Finding the biaxial strain in its plane that gives CdBr2 (single layer) the wanted maximum zone-centre phonon frequency without LO shift

The task was to determine the biaxial strain in its plane that brings the maximum zone-centre phonon frequency without LO shift of CdBr2 (single layer) to 163 cm⁻¹ within 1 cm⁻¹. I used PBE in GPAW for this. Runs are possible only at the following settings: -0.75, 0, +0.75 and +1.5 %.

The calculation at 0 %, the first of the series, gave 170 cm⁻¹. The result is too high, but a single run cannot indicate the direction. A second run at +0.75 % gave 167 cm⁻¹. The last two runs, joined by a straight line, suggest about +1.75 %. At +1.5 %, the nearest setting available, the result was 164 cm⁻¹. As this is within the tolerance, no further runs were needed. The search took three runs in total.